**Search over pressure for a prescribed minimum direct gap of CsCaF3 (cubic perovskite)**

Objective: find the pressure at which the minimum direct gap of CsCaF3 (cubic perovskite) reaches 7.485 eV within 0.030 eV. Each run is a PBEsol calculation in GPAW. Runs are available only at the following settings: 0, 2, 4 and 6 GPa.

The first run is made at 0 GPa and gives 7.089 eV. First run: boundary setting, value too low. Consequently only one direction is open. The next run, with 2 GPa, returns 7.291 eV. A straight line through the two most recent results crosses the target at approximately 3.9 GPa. Calculated at 4 GPa: 7.468 eV. This value lies within the tolerance around the target of 7.485 eV, so the search stops here.